Setting the density of Cr3O (P-31c) by varying the strain along [0001] under uniaxial stress

The aim here is to find the strain along [0001] under uniaxial stress at which the density of Cr3O (P-31c) comes to 7.104 g/cm³, within 0.007 g/cm³. Each step is a CHGNet 0.3.0 calculation run in the chgnet package. Calculations are available only at -1.2, 0, +1.2 and +2.4 %, so the answer has to be one of these settings.

Starting at +1.2 %, we find 7.057 g/cm³. At present the result is too low. We know that stretching a crystal usually lowers its density, and this points towards -1.2 %. That setting gives 7.171 g/cm³. From a straight line through the two latest points, the target should lie at roughly +0.2 %. A run at 0 %, the nearest setting to this, yields 7.107 g/cm³. Since this is within the tolerance of the target value, the search is complete after three runs.